**Dependence of the volume per atom of Fe5CoNiPt (P4/mmm) on the strain along [010] under uniaxial stress and search for a target value**

Runs at different values of the strain along [010] under uniaxial stress were performed with MACE-MPA-0 in MACE 0.3.16 in order to bring the volume per atom of Fe5CoNiPt (P4/mmm) to 12.353 Å³, within 0.005 Å³. Runs are possible at -1.6, -0.8, 0, +0.8 and +1.6 % only, and no other settings were considered.

A first run at −1.6 % gives 12.331 Å³. The last value was found to be too low. This points to the side of −0.8 %, because stretching a crystal usually gives it more volume, and a value of 12.354 Å³ was obtained with that setting. The result therefore agrees with the target of 12.353 Å³ within the tolerance, so no further runs were made. In total, two runs were required. The setting that would give exactly 12.353 Å³ is estimated by interpolation to be about −0.835 %.